# Finding the pressure that gives LiNiSO (R3m) the wanted density of states near the Fermi level

The goal is a density of states near the Fermi level of 0.534 states/eV per atom for LiNiSO (R3m), within 0.006 states/eV per atom. We vary the pressure and calculate each setting with PBEsol in VASP 6.6.1. We can run the calculations only at 0, 4, 8 and 16 GPa.

We start at 4 GPa and get 0.551 states/eV per atom. This is too high, and one run does not show which way to go, so we try 8 GPa next. It gives 0.522 states/eV per atom. The search ends without a match. The neighbouring settings 4 GPa and 8 GPa bracket 0.534 states/eV per atom, yet both results miss the tolerance. 8 GPa comes closest at 0.522 states/eV per atom, and linear interpolation between the two puts the target at about 6.3 GPa.